Target minimum direct gap for TaVO5 (P2_1/m) through adjustment of the shear strain between [100] and [010]

The question here is at which shear strain between [100] and [010] the minimum direct gap of TaVO5 (P2_1/m) reaches 1.614 eV, within 0.005 eV. We answer it with PBEsol calculations in VASP. Keep in mind that calculations can be run only at 0, +2.25, +4.5 and +6.75 %, so the answer has to be one of these settings.

Our starting point is 0 %, which gives 1.716 eV. Because the first run already sat at the end of the range and came out too high, every remaining setting lies on one side of it. We therefore continued with +4.5 % and obtained 1.629 eV. The last step went the right way but not far enough, so we go on to +6.75 %. It gives 1.611 eV. This meets the target of 1.614 eV within the tolerance, so no further runs are needed. If we interpolate between the runs, the setting for exactly 1.614 eV comes out at about +6.37 %.